I look for the strain along [010] under uniaxial stress that gives Li2HgGeO4 (C222_1) a density of 5.502 g/cm³, within 0.004 g/cm³. Method: PBE, run in CP2K. Only -1.5, 0, +1.5 and +3 % can be computed, so I stay with those.

At +3 % the result is 5.445 g/cm³. So far the result is too low. I know that stretching a crystal usually lowers its density. That points to +1.5 %, and there I got 5.473 g/cm³. Drawing a straight line through the last two results, I expect the target at about -0.1 %. At 0 %, the nearest setting, the result is 5.501 g/cm³. Done. 0 % gives 5.501 g/cm³, close enough to 5.502 g/cm³.